For InAlSb2 (P-4m2), the pressure is sought at which the minimum optical phonon frequency amounts to 42.6 cm⁻¹, with a tolerance of 2.0 cm⁻¹. Calculations with LDA in GPAW 26.7.0 serve to find it. The settings open to calculation are restricted to 0, 2, 4 and 8 GPa.

A first calculation is made at 0 GPa, giving 49.0 cm⁻¹. A value that is too high was obtained in the first run, which used the end point of the range of settings. The remaining settings all lie on one side of it, and 4 GPa is taken next. It gives 35.9 cm⁻¹.

If the last two runs are joined by a straight line, the target is reached at about 2.0 GPa. The nearest setting that can be used is 2 GPa, where the value is 43.0 cm⁻¹. The deviation from the target of 42.6 cm⁻¹ is within the tolerance, so the search stops here, after three runs in all.